**A crystal with a target elastic constant C13 among crystals that contain rubidium**

Here 13 crystals that contain rubidium are screened for an elastic constant C13 of 19 GPa, within 2 GPa. The elastic constant C13 of each candidate is computed separately with MACE-MPA-0 in MACE. Earlier calculations provide the formation energy of the candidates. The following table summarises them.

```
candidate   structure  formation energy (eV/atom)
RbPt2S3          R-3m                     -0.6878
RbScSiO4         P6_3                     -3.0466
RbPb2AsBr2      P-6m2                     -0.8928
RbScCdN2        P-4m2                     -0.3634
RbTiCuN2        P-4m2                     -0.5276
RbLaPb2O6      P4/mmm                     -1.7245
Rb3K3Bi2        P-6m2                     -0.3439
RbLuSO            R3m                     -2.2721
RbLaRu2O6      P4/mmm                     -1.8104
RbLuAsI           R3m                     -1.1534
RbKSn2O3         R-3m                     -1.5562
RbKCd2O3         R-3m                     -0.8860
RbAu3Se2        P-3m1                     -0.4537
```

Within crystals that contain rubidium, earlier results show a trend. Those whose formation energy is higher mostly have an elastic constant C13 that is lower. This trend guides which candidate is taken next.

The first candidate is Rb3K3Bi2. Its elastic constant C13 comes out as 4 GPa. Being below the target, this calls for a candidate with a lower formation energy. RbPt2S3, at -0.6878 eV/atom, gives 18 GPa. This crystal is therefore the one that was sought.